The question is at which share of In replaced by Al the volume per atom of GaIn3P4 (Pm) comes to 21.80 Å³, within 0.20 Å³. The runs use PET-MAD-S 1.6 in UPET. Only the settings 0, 33.3, 66.7 and 100 % can be computed.

The first run, at 0 %, gives 24.28 Å³. Run 1 was at an end of the available range. The value was too high. The search continues on the one remaining side. Setting 33.3 % gives 22.91 Å³.

A linear estimate from the last two runs gives about 60 %. The run is made at 66.7 %, the nearest setting. Result: 21.69 Å³. This matches 21.80 Å³ within the tolerance. The search stops after three runs.